This section searches 8 crystals of space group I4/mmm that contain oxygen for one with a volume per atom of 18.61 Å³, to within 0.08 Å³. Candidates are calculated one at a time with optB88-vdW in CP2K.

For all candidates the mean atomic mass is available in advance, as shown below.

| candidate | mean atomic mass (u) |
|---|---|
| Sr2Ti2Sb2OF2 | 63 |
| Ba2SnO4 | 65 |
| Ba3Zr2O7 | 59 |
| Ba2PbO4 | 78 |
| Sr2TiO4 | 41 |
| Ba2ZrO4 | 61 |
| Ba2HfO4 | 74 |
| BaO2 | 56 |

For crystals of space group I4/mmm that contain oxygen, it is known from earlier results that the mean atomic mass and the volume per atom mostly rise together: those with a higher mean atomic mass tend to have a larger volume per atom. This served as a guide in choosing.

As a starting point, Sr2TiO4 is calculated, giving a volume per atom of 13.87 Å³. This is too low, so a crystal with a higher mean atomic mass is tried next: Ba2HfO4, whose mean atomic mass is 74 u. It gives 16.98 Å³. The value falls short of the target, and the search therefore moves to a higher mean atomic mass. For Ba2PbO4, with a mean atomic mass of 78 u, the result is 18.60 Å³. Since this lies within the tolerance, the crystal in question is the one sought, and the search stops after three runs.